### A search among crystals that contain titanium for a wanted density

Among 12 crystals that contain titanium, which one has a density of 4.43 g/cm³, within 0.20 g/cm³? To answer this, we calculate the density with PBEsol in VASP 6.6.1, one candidate after another. The mean atomic mass requires no new calculation. The table shows it for every candidate.

```json
[
  {"candidate": "ZrHfTi2Nb2N6", "structure": "C2", "mean atomic mass (u)": 53},
  {"candidate": "TiNb3Al2Cu6", "structure": "P-3m1", "mean atomic mass (u)": 63},
  {"candidate": "TiSi2SnO8", "structure": "Immm", "mean atomic mass (u)": 29},
  {"candidate": "KTi2BiO6", "structure": "P4/mmm", "mean atomic mass (u)": 44},
  {"candidate": "La2Ti2SO5", "structure": "P4/mmm", "mean atomic mass (u)": 49},
  {"candidate": "ScTiO3", "structure": "R-3c", "mean atomic mass (u)": 28},
  {"candidate": "Ti2Cu", "structure": "I4/mmm", "mean atomic mass (u)": 53},
  {"candidate": "TiSi2C3", "structure": "Cmc2_1", "mean atomic mass (u)": 23},
  {"candidate": "BaTi2SnO7", "structure": "Imma", "mean atomic mass (u)": 42},
  {"candidate": "Ti2TaVO8", "structure": "Pmm2", "mean atomic mass (u)": 38},
  {"candidate": "HfTi2Pb3O9", "structure": "Pmm2", "mean atomic mass (u)": 69},
  {"candidate": "TiTe", "structure": "zinc blende", "mean atomic mass (u)": 88}
]
```

Earlier results for crystals that contain titanium show a pattern. Those with a higher mean atomic mass mostly have a higher density. This guides the choice of candidates.

The starting candidate is TiSi2SnO8. The value obtained is 5.09 g/cm³. The value is too high. A lower mean atomic mass is called for, so TiSi2C3 comes next (23 u). The result is 3.50 g/cm³. Drawing a straight line through the last two points, we expect the target at a mean atomic mass of roughly 27 u. We take ScTiO3 (28 u), the nearest remaining. The result is 4.38 g/cm³. With 4.38 g/cm³ for ScTiO3, the target is met. The search is finished after three runs.